Which of 8 crystals of space group Cm has a band gap of 1.0 eV, within 0.1 eV? The band gap is calculated for one candidate at a time with TASK in GPAW. The geometries were not optimised in these runs but taken from relaxations performed with PBEsol.

The mean atomic mass of each candidate is already known and is listed below.

| candidate | mean atomic mass (u) |
|---|---|
| Mg3ZnTe4 | 81 |
| Ga3As2P | 65 |
| Ag2HgSiTe3S | 107 |
| Li2HgSiTe3S | 82 |
| Mg2ZnHgS4 | 55 |
| ZnCd3Te4 | 114 |
| Mg4TeS3 | 40 |
| Mg2SiGeO6 | 25 |

Earlier results for crystals of space group Cm show that those with a higher mean atomic mass mostly have a smaller band gap. This relation guides the choice of the next candidate.

Calculation begins with Li2HgSiTe3S, which gives 1.6 eV.

Being too high, the last result points to a higher mean atomic mass. Ag2HgSiTe3S, with 107 u, is calculated next and gives 1.0 eV.

This candidate satisfies the target within the tolerance, which completes the search after two runs.